Target effective hole mass: 0.83 mₑ, within 0.09 mₑ. Candidates: 13 crystals of three elements. Calculated one by one, r2SCAN, the unnamed code.

Each candidate already has a calculated minimum direct gap. The values are below.

| candidate | minimum direct gap (eV) |
|---|---|
| Al3Ga2As5 (R3m) | 1.481 |
| BiPSe4 (Cmcm) | 0.599 |
| NbBiO4 (Cmc2_1) | 3.151 |
| ZrHf3O8 (P1) | 4.901 |
| Ag3PS4 (Pmn2_1) | 1.513 |
| VAg3O4 (C2/c) | 1.476 |
| KInS2 (I4/mcm) | 2.749 |
| ZrCdO3 (R3c) | 3.207 |
| LiScO2 (R-3m) | 4.412 |
| LaHS (P4/nmm) | 0.394 |
| NbAuN2 (R-3m) | 0.367 |
| Sr3Sn2O7 (I4/mmm) | 3.446 |
| NaLiO2 (P3m1) | 2.554 |

Among crystals of three elements, earlier results link a larger minimum direct gap to a larger effective hole mass in most cases. The choice follows this.

First candidate: VAg3O4. Effective hole mass: 1.26 mₑ.

Too high. Next comes BiPSe4, whose minimum direct gap is smaller at 0.599 eV. Its result is 0.90 mₑ.

This is the one. We stop here.